## Selecting among crystals that contain molybdenum by effective hole mass

This section looks for one among 14 crystals that contain molybdenum with an effective hole mass of 1.11 mₑ, within 0.02 mₑ. Candidates are calculated one at a time with PBE+D3(BJ) in GPAW.

For each candidate, the band gap is already known from earlier calculations. The following table gives these values.

| candidate | structure | band gap (eV) |
|---|---|---|
| W3MoTe2Se6 | P3m1 | 0.59 |
| Mo4TeSe2S5 | Pm | 0.45 |
| WMo3Se4S4 | Pm | 0.72 |
| NbReMo2S8 | Pm | 0.43 |
| WMo3S8 | Pmm2 | 0.75 |
| WMoSe4 | C2/m | 0.79 |
| Mo2Se3S | P2_1/m | 0.68 |
| Mo4TeSe6S | Pm | 0.58 |
| WMo3S8 | P-6m2 | 0.75 |
| WMoSe3S | Cm | 0.76 |
| MoTeSe | P-3m1 | 0.33 |
| WMo2Se2S4 | Cm | 0.78 |
| Mo4TeSe4S3 | Pm | 0.52 |
| WMo3TeS7 | P3m1 | 0.37 |

Earlier work on crystals that contain molybdenum gives a rule. A larger band gap mostly means a smaller effective hole mass. The search follows this rule.

The first calculation is for WMo3S8 (Pmm2). Its effective hole mass is 0.70 mₑ.

Since this is too low, MoTeSe is chosen next. Its band gap, 0.33 eV, is smaller. It gives 1.11 mₑ.

This is the crystal that was looked for. The search ends here.